## Step by step: reaching a chosen minimum direct gap in GaIn3Se4 (P3m1) by changing the strain along [1-100] under uniaxial stress

Using r2SCAN+D4 in the unnamed plane-wave code, we calculate the minimum direct gap of GaIn3Se4 (P3m1) at several settings of the strain along [1-100] under uniaxial stress, looking for the one that gives 0.652 eV within 0.020 eV. The geometry of each crystal comes from an earlier relaxation with PBE+D3(BJ), a separate method. Runs are available at -2.4, -1.2, 0, +1.2 and +2.4 % and at no other settings.

Starting at -1.2 %, the calculation returns 0.826 eV. Since the value is too high and one run gives no direction, we probe at +1.2 %. This gives 0.658 eV. This is within the tolerance of the target, so the search ends here after two runs.